To find the biaxial strain in the (100) plane at which Nb2O5 (C2/m) has a band gap of 2.77 eV within 0.01 eV, runs at several settings are calculated with r2SCAN in the unnamed plane-wave code. Calculations are available only at -1.5, -0.75, 0, +0.75 and +1.5 %.

The search begins at 0 %, which gives 2.73 eV. That is too low. To find out which way the value moves, a second run is made at -0.75 %, and it gives 2.69 eV. The last two runs, joined by a straight line, point to about +0.75 %. The nearest setting on offer is +0.75 %. It gives 2.77 eV. This meets the target of 2.77 eV within the tolerance, which ends the search.